## Selection among crystals of space group R3m by shear modulus

Which of 13 crystals of space group R3m has a shear modulus of 25.8 GPa, within 2.0 GPa, is determined by calculating the shear modulus of one candidate at a time with PET-OMAD-S in UPET 0.3.1.

The mean nearest-neighbour distance of each candidate is known from earlier calculations and is listed below.

| candidate | mean nearest-neighbour distance (Å) |
|---|---|
| AlIn4N5 | 2.07 |
| Ga4InSb3As2 | 2.57 |
| Mg3Zn4Se5S2 | 2.43 |
| Cd5Te2Se2S | 2.65 |
| InBAsN | 1.83 |
| MgHgTeSe | 2.68 |
| ScInN2 | 2.10 |
| B2PN | 1.68 |
| Y2Al2GaN5 | 1.98 |
| Mg3Cd4Se5S2 | 2.55 |
| Ge4Te3Se | 2.72 |
| K4ZnBiAs | 3.00 |
| Ga5SbAsP3 | 2.39 |

For crystals of space group R3m, earlier results indicate that the shear modulus is mostly lower where the mean nearest-neighbour distance is larger. This trend is used to select the next candidate.

The first calculation, for AlIn4N5, gives 55.1 GPa. The result is too high. The next candidate therefore has a larger mean nearest-neighbour distance: Ga5SbAsP3, at 2.39 Å, which gives 36.5 GPa. The last two results, taken on a straight line, reach the target at a mean nearest-neighbour distance of approximately 2.57 Å. The candidate closest to this value is Ga4InSb3As2 (2.57 Å), for which the result is 25.6 GPa. With this result the target of 25.8 GPa is met within the tolerance, and the search among the crystals ends here.